Screening of crystals that contain strontium by electronic permittivity

An electronic permittivity of 4.07, within 0.05, is the target of this search among 8 crystals that contain strontium. For each candidate, the electronic permittivity is obtained from a separate r2SCAN+D4 calculation in the unnamed plane-wave code. The band gap of each candidate, known from earlier calculations, is listed below.

| candidate | band gap (eV) |
|---|---|
| SrCa3O4 (Pm-3m) | 3.9 |
| SrCu2O2 (I4_1/amd) | 2.1 |
| SrBiIO2 (Cmcm) | 3.3 |
| BaSrO4 (Cmmm) | 3.1 |
| SrMg2O3 (Immm) | 4.1 |
| SrCaO2 (P4/mmm) | 3.9 |
| Sr3CaO4 (Pm-3m) | 3.8 |
| SrCa2O3 (Immm) | 3.4 |

The choice of candidates is guided by earlier results for crystals that contain strontium, in which a larger band gap mostly goes with a lower electronic permittivity.

The search starts with SrBiIO2, which gives 4.51. A larger band gap is sought in the next candidate because the last result lies above the target. This leads to Sr3CaO4, with 3.8 eV, which gives 3.53. From the last two results, a linear estimate points to a band gap of roughly 3.5 eV. Among those left, SrCa2O3 is closest with 3.4 eV. It returns 3.53. The search was ended at this stage. According to the guiding rule and the values computed so far, a band gap between 3.3 eV and 3.4 eV would be required. None of the untried candidates has a band gap in that range. The closest value, 4.51, was obtained for SrBiIO2.